This search looks for the biaxial strain in the (001) plane at which the mean nearest-neighbour distance of Mn4Zn5Ni (Cmmm) hits 2.5087 Å to within 0.0005 Å, using PBEsol as implemented in Quantum ESPRESSO 7.5. Calculations can be done at 0, +1, +2 and +3 %, and at no other setting.

A first calculation at 0 % yields 2.5035 Å. Our last value was too low, and since stretching a crystal usually moves its atoms apart, we know where to look next. The run at +1 % gives 2.5052 Å.

A straight line through the last two runs reaches the target at about +3.1 %. The nearest setting we can use is +3 %, and it gives 2.5143 Å. Fitting a straight line to the last two runs gives an estimate of about +1.8 %. We take +2 %, as close as we can get, and obtain 2.5088 Å. The result lies within the tolerance, and we stop the search at this point.